The task is set for Bi2Te3 (R-3m). At which biaxial strain in the (0001) plane does its volume per atom come to 33.506 Å³, within 0.030 Å³? Calculations with PBE+D3(BJ) in Quantum ESPRESSO 7.5 are used to answer this. Calculations can be carried out at -0.5, 0, +0.5 and +1 %, and at no other settings.

A first run at +0.5 % gives 33.574 Å³. The present value is too high. The side to search is set by a known relation: stretching a crystal usually gives it more volume. Accordingly 0 % is used. It yields 33.426 Å³. The target of 33.506 Å³ is bracketed by 0 % and +0.5 %. These settings are neighbours, so nothing lies between them. Neither result is within the tolerance. +0.5 % gives the closest value, 33.574 Å³. The estimate from a straight line between the two is about +0.27 %.